We look for the biaxial strain in the (001) plane that brings the band gap of Si2N2O (Cmc2_1) to 4.962 eV, to within 0.020 eV, with PBEsol calculations run in GPAW. Only 0, +1, +2 and +3 % are available as settings for the runs.

Starting point: +1 %, giving 4.829 eV. Too low. With a single point the direction is unknown, so we try +3 %, which gives 4.540 eV.

A linear estimate based on the last two runs gives about +0.1 %. The closest setting available is 0 %, with 4.968 eV. The result is close enough to 4.962 eV, and the search ends here.

Below are the runs described above, in order of execution.

| strain (%) | band gap (eV) |
|---|---|
| 1 | 4.829 |
| 3 | 4.540 |
| 0 | 4.968 |